### A target density of states near the Fermi level among crystals that contain iridium

The question is which of 14 crystals that contain iridium has a density of states near the Fermi level of 0.348 states/eV per atom, within 0.030 states/eV per atom. The density of states near the Fermi level is calculated with PBEsol in Quantum ESPRESSO, one candidate at a time.

The mean atomic mass is already known for each candidate. It is listed below.

\begin{tabular}{lrr}
\hline
candidate & structure & mean atomic mass (u) \\
\hline
NiIrRuSi6 & Imm2 & 57.8 \\
AgIr3 & Cmmm & 171.1 \\
Sr2IrSnO6 & P4/mmm & 58.2 \\
NiIrSi & Amm2 & 93.0 \\
TaCoIrRu & Pmmm & 133.3 \\
PtIr7 & Cmmm & 192.6 \\
Ir3Ru7 & P3m1 & 128.4 \\
IrSi & CsCl type & 110.2 \\
LiIr2Sn & Heusler & 127.5 \\
CoIr2Ru2 & R3m & 129.1 \\
Cu2AgIr & Pmm2 & 106.8 \\
CuPtIrRu & P3m1 & 138.0 \\
LiIr3 & Imm2 & 145.9 \\
IrRuSi2 & P2\_1 & 87.4 \\
\hline
\end{tabular}

The choice of candidate relies on earlier results for crystals that contain iridium. In those results, the density of states near the Fermi level is mostly higher where the mean atomic mass is higher.

1. Candidate one is CoIr2Ru2. Its calculated density of states near the Fermi level is 1.082 states/eV per atom.
2. This lies above the target. Next is NiIrRuSi6, whose mean atomic mass is lower, at 57.8 u. Its result is 0.354 states/eV per atom.

This crystal is the one that was searched for.